The pressure at which LaS (rock salt) reaches the wanted Poisson's ratio

You wanted to know what pressure brings the Poisson's ratio of LaS (rock salt) to 0.304, give or take 0.001. I ran PBEsol calculations in VASP 6.6.1 to find out. I should mention that I'm limited to 0, 2, 4 and 6 GPa, and runs at any other setting aren't possible.

A first calculation at 0 GPa came out at 0.293. The opening run took the setting at one limit of the range and fell short. Every remaining candidate therefore lay on one side, and 2 GPa came next, giving 0.304. That falls within the tolerance, so no further runs were needed.